At which pressure does the mean nearest-neighbour distance of AuHg2Bi (F-43m) come to 3.13 Å, within 0.01 Å? This is answered with calculations using r2SCAN in GPAW. At settings other than 0, 1.5, 3 and 6 GPa, no runs could be done.

The search begins at 0 GPa, and the result there is 3.15 Å. Up to this point the value was too high. It is known that pressure usually brings the atoms closer together, so the search moved to 3 GPa and obtained 3.11 Å.

A linear estimate based on the last two runs points to about 1.5 GPa. We therefore run at 1.5 GPa, the closest available setting, and obtain 3.13 Å. The result lies close enough to 3.13 Å to count as a match, and the search stopped here.